Goal of this workflow: a density of 6.19 g/cm³ (within 0.01 g/cm³) for Sc2InN3 (C2/m), reached by adjusting the biaxial strain in the (001) plane. Each run is an LDA calculation in VASP. The settings available for a run are -2.4, -1.6, -0.8 and 0 %, and nothing in between.

The first run, at 0 %, gives 6.00 g/cm³.

The result so far is too low. Since stretching a crystal usually lowers its density, the next run moves to -1.6 %, which gives 6.12 g/cm³.

A linear estimate from the last two runs suggests -2.53 %. The nearest setting on offer is -2.4 %, and it gives 6.19 g/cm³.

That is close enough to 6.19 g/cm³, and the search ends after three runs.